Which crystal to pick among crystals that contain calcium for a target minimum direct gap

We looked for a crystal among 12 crystals that contain calcium whose minimum direct gap is 2.202 eV, within 0.200 eV, calculating one candidate at a time using PBE0@PBE in GPAW. The geometries used here come from an earlier relaxation with PBEsol, not with the method that produced the tabulated values. We already know the mean atomic mass for all candidates, as shown below.

```
candidate,mean atomic mass (u)
KCaHfNbO6 (F-43m),45
Na2CaSe2 (Ibam),49
Ca3ZnO4 (Pmm2),31
CaCO3 (R-3c),20
Ca2Si (Pnma),36
RbCaInP2 (P-4m2),60
Ca3AsN (Pm-3m),42
SrCaHf2O6 (Amm2),58
CaAg2GeO4 (I-42m),49
Ca3P2O8 (R-3m),24
CaZrAl2O6 (P4/mmm),28
Ca4Sb2O (I4/mmm),60
```

Earlier results for crystals that contain calcium show that those with a higher mean atomic mass mostly have a smaller minimum direct gap. This guides the choice of the next candidate.

The first candidate is Ca3ZnO4, whose minimum direct gap comes out at 4.468 eV. Since the value is too high, the next candidate should have a higher mean atomic mass. That is Ca3AsN, at 42 u, and it yields 2.398 eV. That matches the target of 2.202 eV, and the search ends with this crystal.